Using GPAW with PBE0@PBE, we calculate the minimum direct gap of one candidate at a time until one of the 14 crystals of space group R3m comes within 0.1 eV of 4.0 eV. Before these calculations, the structures had been relaxed with PBE, which is not the method used for the values here.

To guide the search we use the mean atomic mass, already known for each candidate and listed below.

| candidate | mean atomic mass (u) |
|---|---|
| CaSnO2 | 47.7 |
| NaLaSeO | 64.2 |
| NbAu3Se3S | 119.1 |
| Cs2PtI3Cl3 | 105.3 |
| CdPbSeS | 107.7 |
| NaNbO3 | 32.8 |
| Li2ZnCdP2 | 42.3 |
| K2ZrAlBO6 | 27.6 |
| Zn2SeS | 60.4 |
| Al2CS | 24.5 |
| SnPbO2 | 89.5 |
| TaAu3Se3S | 130.1 |
| ZrAlAg2BO6 | 40.1 |
| RbAgIBr | 100.0 |

We can use what is known about crystals of space group R3m. In earlier results, those with a higher mean atomic mass mostly had a smaller minimum direct gap, and we choose the next candidate accordingly.

The first candidate is TaAu3Se3S, and its minimum direct gap comes out as 2.3 eV.

The result is below the target, so the next candidate should have a lower mean atomic mass. We take SnPbO2, whose mean atomic mass is 89.5 u, and get 2.6 eV.

Too low. We therefore choose CaSnO2, with a lower mean atomic mass of 47.7 u, and obtain 3.9 eV.

So this crystal fits the target within the tolerance, and we stop here.